Question: which of these 13 gallium-doped crystals reaches a maximum gap near the Fermi level of 1.171 eV, within 0.200 eV? I answer it by calculating candidates one by one with r2SCAN in VASP 6.6.1.

The table below shows the distance to the site's neighbours for every candidate, taken from earlier calculations.

| candidate | crystal structure | defect | mean distance to neighbours (Å) |
|---|---|---|---|
| TiSiC2 | P6_3mc | Ga-doped, cell of 32 atoms | 2.042 |
| MgCdHgS3 | P3m1 | Ga-doped, cell of 24 atoms | 2.313 |
| ZnTe | P6_422 | Ga-doped, cell of 24 atoms | 2.806 |
| Si5Ge6Sn | Pm | Ga-doped, cell of 24 atoms | 2.435 |
| Zn3CdHg2S6 | P3m1 | Ga-doped, cell of 36 atoms | 2.363 |
| Si3Sn3N8 | C2 | Ga-doped, cell of 28 atoms | 1.986 |
| InF3 | R-3c | Ga-doped, cell of 32 atoms | 1.913 |
| SiGeSn2O8 | Cmmm | Ga-doped, cell of 48 atoms | 1.998 |
| SiGe2SnO8 | C2/m | Ga-doped, cell of 48 atoms | 1.968 |
| Al7Sb3As4 | R3m | Ga-doped, cell of 42 atoms | 2.513 |
| Cu2HgSiTe4 | I-42m | Ga-doped, cell of 32 atoms | 2.624 |
| SiCO4 | P2_1 | Ga-doped, cell of 24 atoms | 1.839 |
| Zn2CdO3 | Cmc2_1 | Ga-doped, cell of 24 atoms | 1.890 |

In earlier results for gallium-doped crystals, the maximum gap near the Fermi level is mostly smaller when the distance to the site's neighbours is larger. This tells me which candidate to try.

I start with Ga-doped SiGeSn2O8, whose maximum gap near the Fermi level comes out as 2.347 eV. To bring the value down I need a larger distance to the site's neighbours, so I calculate Ga-doped Zn3CdHg2S6 (2.363 Å) and find 0.391 eV. A straight line through the last two results puts the target at a distance to the site's neighbours of about 2.217 Å. Of the crystals left, Ga-doped MgCdHgS3 comes nearest (2.313 Å), and it gives 1.243 eV. This is the crystal I was looking for, found after three runs.